### MgTi2O4 (spinel): setting the density through the choice of biaxial strain in the (001) plane

Which biaxial strain in the (001) plane brings the density of MgTi2O4 (spinel) to 4.131 g/cm³, within 0.004 g/cm³? Calculations with PBEsol in VASP can answer this. No settings other than -2.4, -1.6, -0.8 and 0 % can be used for the runs.

At -0.8 %, the calculation gives 4.105 g/cm³.

At this point the result is too low. It is known that stretching a crystal usually lowers its density, so the search moves to -1.6 %. This gives 4.132 g/cm³.

This meets the target within the tolerance. The search is complete after two runs.